### Finding the pressure that gives MgZn2Cd2S5 (R3m) a chosen lattice parameter a

Let's find the pressure at which the lattice parameter a of MgZn2Cd2S5 (R3m) hits 3.893 Å, within 0.006 Å. We use SIESTA 5.4.2 with WC for each run. The settings we can run are 0, 2, 4 and 6 GPa, and those are the only ones available to us.

First we try 0 GPa. The result is 3.973 Å. Here the physics tells us where to go: pressure usually shortens the lattice parameters. Our value is too high, so we step to 4 GPa and get 3.896 Å. That falls within the tolerance, so we are done.